The density of crystals that contain arsenic: a search for a target value

We have 13 crystals that contain arsenic. We want one with a density of 4.8 g/cm³, give or take 0.1 g/cm³. Each candidate is calculated in turn, using r2SCAN in the unnamed code.

Below is the known mean atomic mass of each candidate.

```
candidate   structure  mean atomic mass (u)
AlInAsP          P3m1                  61.9
In3Sb2As        I-4m2                 110.5
In4BiAs3        P-43m                 111.6
Ga2In2AsP3        R3m                  67.1
In2SbAs        Pmn2_1                 106.6
In3AsP2         I-4m2                  80.2
In2SbAs          Pmm2                 106.6
TiVAs          P4/nmm                  57.9
Al3InAs4        P-43m                  61.9
Li3As           Fm-3m                  23.9
AlBAs2           P3m1                  46.9
AlInAs2          P3m1                  72.9
In6Sb3As2P         Cm                 102.9
```

For crystals that contain arsenic, past results show a trend. When the mean atomic mass is higher, the density is mostly higher as well. We let this guide the search.

We start with Al3InAs4. The result is 4.3 g/cm³.

With the result below the target, the search moved to In3AsP2, whose mean atomic mass is higher at 80.2 u, and obtained 5.0 g/cm³.

Draw a straight line through the last two results. It puts the target at a mean atomic mass of about 75.0 u. Of the candidates left, AlInAs2 comes nearest, at 72.9 u. It gives 4.7 g/cm³.

So this is the crystal that matches the target of 4.8 g/cm³. The search ends.